# Selecting a candidate by density from crystals that contain magnesium

To find which of 11 crystals that contain magnesium reaches a density of 9.39 g/cm³ (within 0.20 g/cm³), candidates were run one by one with rev-vdW-DF2 in VASP 6.6.1. For guidance, the table gives the already known mean atomic mass of every candidate.

<table>
<tr><th>candidate</th><th>structure</th><th>mean atomic mass (u)</th></tr>
<tr><td>MgPb3O4</td><td>P4mm</td><td>88.7</td></tr>
<tr><td>Mg5CdS6</td><td>Cmm2</td><td>35.5</td></tr>
<tr><td>Mg3ZnI8</td><td>P-3m1</td><td>96.1</td></tr>
<tr><td>MgAgAuSn</td><td>F-43m</td><td>112.0</td></tr>
<tr><td>MgHgS2</td><td>R3m</td><td>72.3</td></tr>
<tr><td>Mg2Ge2Te3Se3</td><td>Cm</td><td>81.4</td></tr>
<tr><td>MgZnTe2</td><td>Amm2</td><td>86.2</td></tr>
<tr><td>MgCdO2</td><td>P4/mmm</td><td>42.2</td></tr>
<tr><td>MgGeO2</td><td>Cm</td><td>32.2</td></tr>
<tr><td>MgTe</td><td>zinc blende</td><td>76.0</td></tr>
<tr><td>MgGe3O4</td><td>I4mm</td><td>38.3</td></tr>
</table>

For crystals that contain magnesium, earlier results link a higher mean atomic mass to a higher density in most cases. The choice of candidates follows that trend.

First up is Mg5CdS6, at 2.90 g/cm³. Since the result falls short, MgAgAuSn is chosen for its higher mean atomic mass of 112.0 u. Result: 9.52 g/cm³. Since this crystal fits, the search stops after two runs.